**Which of the crystals of the CsCl type reaches the wanted mean nearest-neighbour distance**

We search 13 crystals of the CsCl type for a mean nearest-neighbour distance of 2.4441 Å within 0.0200 Å, running r2SCAN+rVV10 in the unnamed code for one candidate after another. The mean atomic mass of each candidate is already known:

| candidate | mean atomic mass (u) |
|---|---|
| NiGe | 65.7 |
| MnRu | 78.0 |
| CdAg | 110.1 |
| MnPt | 125.0 |
| TiPt | 121.5 |
| MgSc | 34.6 |
| FeNi | 57.3 |
| InNi | 86.8 |
| ScAg | 76.4 |
| BeNi | 33.9 |
| AlPd | 66.7 |
| AlRu | 64.0 |
| FeCo | 57.4 |

In earlier results for crystals of the CsCl type, the mean nearest-neighbour distance is mostly larger where the mean atomic mass is higher. The search relies on this within these crystals. The search begins with InNi, whose mean nearest-neighbour distance is 2.6854 Å. Since the value is too high, we choose FeNi, whose mean atomic mass is lower at 57.3 u. The result is 2.4536 Å. This is the crystal the search was looking for.